This section locates, by PBEsol calculations in VASP, the strain along [0001] under uniaxial stress for which the volume per atom of Nb2CN (R-3m) equals 11.12 Å³ within 0.01 Å³. Calculations are available only at -0.8, 0, +0.8 and +1.6 %.

A first run at 0 % returns 11.04 Å³. The value so far is too low. Since stretching a crystal usually gives it more volume, the next run used +1.6 %, which gave 11.12 Å³. This value falls within the tolerance, and no further runs are needed.